### Search for the biaxial strain in the (10-10) plane that gives Al3InO6 (R3) the wanted minimum direct gap

Using CP2K with LDA, a series of runs for Al3InO6 (R3) was made to locate the biaxial strain in the (10-10) plane that gives a minimum direct gap of 3.498 eV to within 0.010 eV. Prior to computing the properties, each structure was relaxed with PBEsol. Runs are restricted to -0.75, 0, +0.75 and +1.5 %.

Starting at 0 %, the calculation yields 3.658 eV.

A second run at +0.75 % is needed, since the first value lies above the target and says nothing about the direction. It returns 3.583 eV.

Next, +1.5 % is chosen as the available setting nearest to +1.60 %, where a straight line through the last two results meets the target. It gives 3.496 eV.

Since this is within the tolerance, no further runs are needed, and the search is complete after three runs.